How the in-plane stress of MgTi11Si8 (P4/m) depends on biaxial strain in the (001) plane

For MgTi11Si8 (P4/m), I searched for the biaxial strain in the (001) plane that gives an in-plane stress of -2.026 GPa, within 0.400 GPa. The runs used PBE in GPAW 26.7.0. I can only run it at -1.6, -0.8, +0.8 and +1.6 %.

The first run, at +1.6 %, gives 3.649 GPa. Right now the value is too high. Since more stretching needs more tensile stress, I moved to -0.8 %. The value there is -2.041 GPa. That is within the tolerance, so the search stops here. An interpolation between the runs places exactly -2.026 GPa near -0.794 %.